Calculations with GLLB-SC, performed in GPAW, are used to locate the thickness of a film with (110) faces at which ZnSe (zinc blende) has a minimum direct gap of 2.760 eV, within 0.040 eV. Before these calculations, the structures were relaxed with a different method, PBE. Calculations are available only at the following settings: 6.1, 10.1, 14.2 and 18.3 Å.

Starting at 10.1 Å gives a value of 2.989 eV.
The value exceeds the target. Since one point alone gives no direction, a further run follows at 14.2 Å, yielding 2.747 eV.
With this result inside the tolerance, the search is complete after two runs.